Target minimum direct gap among films that contain scandium

Which of 15 films that contain scandium has a minimum direct gap of 3.886 eV, within 0.100 eV? The minimum direct gap is calculated with PBEsol in VASP 6.6.1, one candidate at a time.

Mean nearest-neighbour distance for each candidate, from earlier calculations:

<table>
<tr><th>candidate</th><th>crystal structure</th><th>film</th><th>mean nearest-neighbour distance (Å)</th></tr>
<tr><td>YSc2In3N6(100)</td><td>C2/m</td><td>7.0 Å</td><td>2.25</td></tr>
<tr><td>ScAl5SeC3S2(10-10)</td><td>–</td><td>10 Å, Sc at the surface</td><td>2.04</td></tr>
<tr><td>Sc2Al8O15(0001)</td><td>–</td><td>11 Å, Sc at the surface</td><td>1.85</td></tr>
<tr><td>Sc2TiSiO7(010)</td><td>Cm</td><td>13.0 Å</td><td>1.78</td></tr>
<tr><td>Sc2Ni2SnTe(11-20)</td><td>R3m</td><td>4.3 Å</td><td>2.42</td></tr>
<tr><td>ScAlN2(10-10)</td><td>R-3m</td><td>3.5 Å</td><td>1.95</td></tr>
<tr><td>ScAlMgO4(11-20)</td><td>R3m</td><td>6.5 Å</td><td>1.89</td></tr>
<tr><td>ScInO3(11-20)</td><td>P6_3/mmc</td><td>3.4 Å</td><td>2.00</td></tr>
<tr><td>CaSc2ZrO6(010)</td><td>P2_1/c</td><td>7.7 Å</td><td>2.02</td></tr>
<tr><td>ScAl2GaO6(10-10)</td><td>P-3m1</td><td>5.4 Å</td><td>1.85</td></tr>
<tr><td>YScN2(11-20)</td><td>–</td><td>8 Å, Sc at the surface</td><td>2.13</td></tr>
<tr><td>ScTlSe2(11-20)</td><td>R-3m</td><td>7.8 Å</td><td>2.71</td></tr>
<tr><td>Sc2GaInN4(110)</td><td>P4/mmm</td><td>9.0 Å</td><td>2.14</td></tr>
<tr><td>YSc4N5(100)</td><td>C2/m</td><td>9.3 Å</td><td>2.09</td></tr>
<tr><td>Sc3In2N5(010)</td><td>Immm</td><td>6.9 Å</td><td>2.23</td></tr>
</table>

Guide: for films that contain scandium, earlier results show a smaller minimum direct gap mostly where the mean nearest-neighbour distance is larger.

The first run, for YScN2(11-20), gives 1.212 eV. Below the target, so a smaller mean nearest-neighbour distance is needed: Sc2Al8O15(0001), at 1.85 Å, gives 2.070 eV. Too low. Next is Sc2TiSiO7(010), whose mean nearest-neighbour distance is smaller (1.78 Å). Result: 3.821 eV. This crystal is therefore the answer, found after three runs.